Which of 14 crystals of space group P4/mmm has an elastic constant C33 of 366.3 GPa, within 20.0 GPa? Candidates are calculated one after another with PET-OMat-S in UPET. The table lists the mean nearest-neighbour distance for each candidate, known from earlier calculations.

| candidate | mean nearest-neighbour distance (Å) |
|---|---|
| K2OsMoO6 | 2.12 |
| Ni6PdPt | 2.57 |
| Co2PdRu | 2.54 |
| Sr2MnOsO6 | 2.12 |
| TiAl2Ag | 2.81 |
| Al4Ni2AgIr | 2.59 |
| BaNa2BrN | 2.70 |
| CaCdSn2 | 3.33 |
| LuCd2Pt | 2.91 |
| W3MoO12 | 1.92 |
| K3BaSe2Br | 3.29 |
| TiTa2Ru3 | 2.71 |
| TaCrN2 | 2.13 |
| NiPd | 2.63 |

Among crystals of space group P4/mmm, a larger mean nearest-neighbour distance has mostly gone with a lower elastic constant C33 in earlier results, and the search uses this to choose. The first candidate is TiTa2Ru3, with an elastic constant C33 of 288.1 GPa. With the result too low, Co2PdRu is chosen for its smaller mean nearest-neighbour distance of 2.54 Å. It returns 165.2 GPa. The result for Co2PdRu moved away from the target, against the rule of thumb, so the mean nearest-neighbour distance is not all that counts. Since the result falls short of the target, K2OsMoO6 follows, its mean nearest-neighbour distance being smaller at 2.12 Å. The result is 375.4 GPa. This is the crystal the search was looking for, found after three runs.